Screening crystals that contain germanium for a target formation energy

Which of 16 crystals that contain germanium has a formation energy of -2.013 eV/atom, within 0.090 eV/atom? The formation energy is calculated with PBEsol in SIESTA 5.4.2, one candidate at a time. Known values of the volume per atom, from earlier calculations, for each candidate:

| candidate | structure | volume per atom (Å³) |
|---|---|---|
| Sr6GeO8 | Fm-3m | 16.623 |
| ZnIn2GeO6 | I4/m | 11.033 |
| MgZnGeO4 | Imma | 10.349 |
| ZrW3Si7Ge | I4mm | 14.216 |
| TlAgGeF6 | F-43m | 17.162 |
| Si2GeSnO8 | Imm2 | 9.494 |
| TiPd3Si3Ge | Pm | 15.012 |
| Hf2V2Si3Ge | Pm | 15.266 |
| Ni3Ge | Cu3Au type | 10.934 |
| Mg2Zn2SiGeO8 | Imm2 | 9.966 |
| HfTiGe2 | Pmmn | 17.138 |
| LuVGe4 | F222 | 16.779 |
| Si3Ge3SnC | Cm | 19.572 |
| SiGe | Pmma | 21.657 |
| NaLaAl2Ge2 | Pmm2 | 23.188 |
| TaNi3Si3Ge | Pm | 13.253 |

Earlier results for crystals that contain germanium show that those with a larger volume per atom mostly have a higher formation energy. This guides the choice. The first candidate is TaNi3Si3Ge, and its formation energy comes out as -0.335 eV/atom. Since the result exceeds the target, Mg2Zn2SiGeO8 follows, with a smaller volume per atom of 9.966 Å³, and yields -2.314 eV/atom. Drawing a straight line through the last two points suggests a volume per atom of roughly 10.466 Å³, so MgZnGeO4 (10.349 Å³) is next. It gives -2.095 eV/atom. With a result matching -2.013 eV/atom, this crystal is the one looked for. It took three runs.